The question here is at which strain along [11-20] under uniaxial stress the minimum direct gap of ZnSiO3 (R32) reaches 3.470 eV, to within 0.010 eV. We answer it with PBE calculations in CP2K 2026.2. Keep in mind that a different method, PBEsol, was used to relax the crystal structures before these calculations were done. Runs were not possible at arbitrary settings. We could use 0, +1.5, +3 and +4.5 % and no others.

Our first calculation is at 0 %. The result is 3.645 eV. We started at the edge of the range of settings. That result was too high, which left only the settings on one side as candidates. Of these, +1.5 % came next, with a result of 3.571 eV. From a linear estimate based on the last two runs, about +3.5 % should reach the target. The closest setting available is +3 %, giving 3.500 eV. The last step went the right way, but not far enough, so we go further, to +4.5 %. This gives 3.432 eV. The search ends without a setting that meets the target. The target of 3.470 eV lies between the results for +3 % and +4.5 %, which are neighbouring settings, but neither result is within the tolerance. The closer of the two is +3 %, with 3.500 eV. A straight line between the two results reaches the target at about +3.7 %.